# Strain along [0001] under uniaxial stress and the density of TiMoSe4 (P-6m2): locating a target value

Exercise: at which strain along [0001] under uniaxial stress does the density of TiMoSe4 (P-6m2) reach 6.189 g/cm³, within 0.008 g/cm³? We answer this with calculations using PBE+D3(BJ) in VASP 6.6.1. A calculation is possible at -1.5, -0.75, 0, +0.75 and +1.5 %, but at no other setting.

We start at 0 %. The result is 6.268 g/cm³. The value so far is too high. We know that stretching a crystal usually lowers its density. So the next setting is +1.5 %, on the side this points to. It gives 6.187 g/cm³. The result lies within the tolerance. We are done after two runs. The exact target of 6.189 g/cm³ would lie at about +1.463 %, by interpolation between the runs.